**Which pressure gives the wanted volume per atom for ZrTiGe2O6 (P4/mmm)**

At which pressure does the volume per atom of ZrTiGe2O6 (P4/mmm) equal 12.133 Å³, within 0.020 Å³? Calculations with LDA in CP2K settle it. Only 0, 2, 4, 6 and 8 GPa can be used. Other settings are not available for runs.

The search starts at 6 GPa. The result is 11.910 Å³. So far the result is too low. Since pressure lowers the volume per atom, the search moves to 2 GPa. That run gives 12.140 Å³. The target is met. The search ends here, after two runs.